### Search for a given c-axis product of resistivity and mean free path among crystals of space group P4/mmm that contain tungsten

Among 9 crystals of space group P4/mmm that contain tungsten, one is sought whose c-axis product of resistivity and mean free path equals 16.4 ×10⁻¹⁶ Ω m², to within 0.3 ×10⁻¹⁶ Ω m². Candidates are calculated one after another with PBEsol, using GPAW. For each candidate the Fermi velocity is known from prior calculations, as set out below.

```
candidate  mean Fermi velocity (×10⁵ m/s)
V3W                                   3.9
Ta2RuW                                3.8
Ta2PtW                                4.0
TiAl2W                                3.4
Al2PtW                                6.3
AlCo2W                                3.8
Ta2CuW                                3.2
PtWMo2                                6.0
Cu2PtW                                2.8
```

In crystals of space group P4/mmm that contain tungsten, a higher Fermi velocity has usually been associated with a smaller c-axis product of resistivity and mean free path. This observation, limited to crystals of space group P4/mmm that contain tungsten, guides the order in which candidates are examined.

The first calculation concerns Al2PtW and yields a c-axis product of resistivity and mean free path of 7.5 ×10⁻¹⁶ Ω m². This result is too low, so a crystal with a lower Fermi velocity is taken next: Ta2RuW, whose Fermi velocity is 3.8 ×10⁵ m/s. It gives 16.6 ×10⁻¹⁶ Ω m². This crystal thus satisfies the condition of the search, which ends here.